We look for a crystal among 15 crystals of space group Pm whose mean nearest-neighbour distance is 1.76 Å, to within 0.04 Å. Each candidate is calculated in turn, using PET-OMat-S in UPET. The known mean atomic mass of each candidate is given in the following table.

| candidate | mean atomic mass (u) |
|---|---|
| HfW3Si3Ge | 111 |
| AlGa2BAs4 | 60 |
| AlGa5As6 | 69 |
| NiCu2Ag3Sn2 | 93 |
| VPtSiGe | 87 |
| MgCd3S4 | 61 |
| WSiO5 | 42 |
| Al3In2B3N8 | 28 |
| Be2Ge2As3P | 52 |
| GaIn3As2P2 | 78 |
| TaCo3Ni3Mo | 79 |
| Zn3CdSO3 | 49 |
| AlGaAsP | 51 |
| SiGe5Sb8 | 98 |
| Ni2Pd4SiGe2 | 80 |

Earlier results for crystals of space group Pm show that those with a higher mean atomic mass mostly have a larger mean nearest-neighbour distance. This trend guides the choice of candidates.

1. The search begins with VPtSiGe, which gives a mean nearest-neighbour distance of 2.49 Å.
2. The result exceeds the target. So we choose Al3In2B3N8, whose mean atomic mass is lower at 28 u. Its result is 1.70 Å.
3. Too low, so we move to a higher mean atomic mass. The candidate is WSiO5, at 42 u. The calculation yields 1.75 Å.

The tolerance is met by this crystal. The search took three runs in total.